## Tuning the density of Cs2ZrZn3F12 (R-3m) through the biaxial strain in the (0001) plane

The aim here is to find the biaxial strain in the (0001) plane at which Cs2ZrZn3F12 (R-3m) has a density of 3.854 g/cm³, to within 0.008 g/cm³, using PBE in ABINIT. Runs are only possible at the following settings: 0, +1.2, +2.4 and +3.6 %.

At 0 %, the starting point, the result is 4.028 g/cm³.

It is well established that stretching a crystal usually lowers its density. With the current value too high, the sensible next choice is +1.2 %, and it yields 3.969 g/cm³.

A linear estimate from the last two results puts the target near +3.5 %. We therefore run at +3.6 %, the closest available setting, and obtain 3.860 g/cm³.

That is within the tolerance, so the search stops here.

Here are all of the runs from this part, in the order in which they were made.

\begin{tabular}{lr}
\hline
strain (\%) & density (g/cm³) \\
\hline
0 & 4.028 \\
1.2 & 3.969 \\
3.6 & 3.860 \\
\hline
\end{tabular}